I went looking among 10 crystals of space group P-6m2 that contain oxygen for one with a mean nearest-neighbour distance of 2.093 Å (tolerance 0.020 Å), running VASP 6.6.1 with r2SCAN on one candidate after another. The table below gives the mean atomic mass of each candidate, known before the search.

| candidate | mean atomic mass (u) |
|---|---|
| KZnCO3F | 26 |
| Ga2CuAgO4 | 47 |
| TiSiO4 | 23 |
| ZnCd3O4 | 58 |
| Na4SrCO | 30 |
| LaLuO3 | 72 |
| KHgCO3F | 46 |
| KBaGeO3F | 45 |
| VAg2PbO4 | 67 |
| KCdCO3F | 33 |

I chose with one rule in mind: for crystals of space group P-6m2 that contain oxygen, earlier results show the mean atomic mass and the mean nearest-neighbour distance mostly rise together, so a higher mean atomic mass points to a larger mean nearest-neighbour distance. First up was TiSiO4, at 1.661 Å. As the last result was too low, the search moved to a higher mean atomic mass and took KHgCO3F (46 u), giving 1.791 Å. Too low. Next I took VAg2PbO4, whose mean atomic mass is higher (67 u), and got 2.092 Å. So this is the crystal I was looking for, and I stopped after three runs.